## Searching crystals of the Cu3Au type for a specified net spin moment per atom

The task is to find which of 12 crystals of the Cu3Au type has a net spin moment per atom of 0.595 μB, within 0.050 μB. The net spin moment per atom is calculated for one candidate at a time with WC in FLEUR. Geometries were taken from a prior relaxation with PBEsol. For each candidate, the density of states near the Fermi level from earlier calculations is given in the following table.

| candidate | DOS within 0.2 eV of the Fermi level (states/eV per atom) |
|---|---|
| PrPt3 | 2.01 |
| MnPd3 | 0.98 |
| Ce3In | 3.26 |
| GdIr3 | 1.02 |
| GaNi3 | 0.90 |
| MnZn3 | 0.54 |
| Ni3Au | 1.66 |
| Fe3Ge | 0.76 |
| Mn3Ge | 1.11 |
| Ni3Pd | 1.61 |
| Fe3Sn | 0.86 |
| GaFe3 | 0.53 |

Earlier results show that for crystals of the Cu3Au type the net spin moment per atom is mostly smaller when the density of states near the Fermi level is higher. The choice of candidates follows this trend.

1. Fe3Sn is calculated first. Its net spin moment per atom is 1.613 μB.
2. As the result lies above the target, PrPt3 is chosen next for its higher density of states near the Fermi level of 2.01 states/eV per atom. It yields 0.367 μB.
3. Joining the two latest results by a straight line gives a density of states near the Fermi level of roughly 1.80 states/eV per atom for the target. Among those left, Ni3Au, with 1.66 states/eV per atom, lies nearest. Its result is 0.403 μB.
4. With the value too low, the next choice is Mn3Ge, whose density of states near the Fermi level of 1.11 states/eV per atom is lower. The calculation gives 1.253 μB.
5. A straight line through the last two results places the target at a density of states near the Fermi level of about 1.54 states/eV per atom. Of the remaining candidates, Ni3Pd comes closest, at 1.61 states/eV per atom, and gives 0.598 μB.

With this result the target of 0.595 μB is met within the tolerance, and the search among the crystals ends here.